We want to find, among 8 crystals of space group Cmm2, one with a mean nearest-neighbour distance of 2.22 Å give or take 0.03 Å. Each candidate is calculated in turn using the unnamed code with rVV10. The table below lists the mean atomic mass of each candidate, which is already known.

```
candidate	mean atomic mass (u)
WMoTe4	131.70
CdSn5Se6	98.32
Ba3ZrTi2O9	49.53
Ba3HfTi2O9	55.35
AlGa4InN6	42.06
Ba3Ti2SnO9	51.36
CdSn5S6	74.86
CdSn5O6	66.83
```

Previous results for crystals of space group Cmm2 show mean nearest-neighbour distance mostly increasing with mean atomic mass, so the candidates are chosen with that in mind. We start with AlGa4InN6, which gives 1.96 Å. We need to go up, so we try CdSn5O6, whose mean atomic mass of 66.83 u is higher. The calculation gives 2.23 Å. This is the crystal we were looking for, and the search ends here.